**Share of Mg replaced by Cd required for a given mean nearest-neighbour distance of Mg5ZnO6 (C2/m)**

Target: mean nearest-neighbour distance of Mg5ZnO6 (C2/m) equal to 2.19 Å ± 0.02 Å, varying the share of Mg replaced by Cd. Method: MACE-MPA-0, run in MACE. Only the settings 0, 40, 60, 80 and 100 % can be computed.

The search begins at 40 %, where the value obtained is 2.14 Å.

The value falls short of the target, and the direction of the dependence is not yet known. A second run at 60 % gives 2.22 Å.

No available setting meets the tolerance. The target 2.19 Å lies between the results for 40 % and 60 %, which are neighbouring settings, but neither result is close enough. The closer of the two is 60 %, with 2.22 Å. Linear interpolation between the two results reaches the target at about 52 %.